The target is a mean nearest-neighbour distance of 1.7580 Å for GeC (R-3m), with an accepted deviation of 0.0020 Å. The required thickness of a film with (11-20) faces is found from a series of PBE calculations in the unnamed plane-wave code. Calculations can be performed only at 6.5, 9.8, 13 and 16.3 Å.

The initial setting is 6.5 Å, for which the calculation gives 1.7199 Å. Because the first run was placed at the end of the available range and its value was too low, the search is restricted to the settings on one side. The next run uses 13 Å, and 1.7495 Å is obtained. Moving on in the same direction, a run at 16.3 Å is made, giving 1.7570 Å. This result is accepted as within the tolerance, and the search is concluded.